# CoNi3Si3Ge (Pm): the biaxial strain in the (001) plane required for a specified density

The question addressed here was at which biaxial strain in the (001) plane the density of CoNi3Si3Ge (Pm) would equal 6.812 g/cm³ to within 0.020 g/cm³. It was answered with LDA calculations in VASP 6.6.1. The grid of settings comprised -2.4, -1.2, 0, +1.2 and +2.4 % only.

The initial setting was 0 %, giving 6.903 g/cm³. Because stretching a crystal usually lowers its density, and the result up to that point was too high, +1.2 % was chosen next. It gave 6.822 g/cm³. With this result inside the tolerance, the search ended.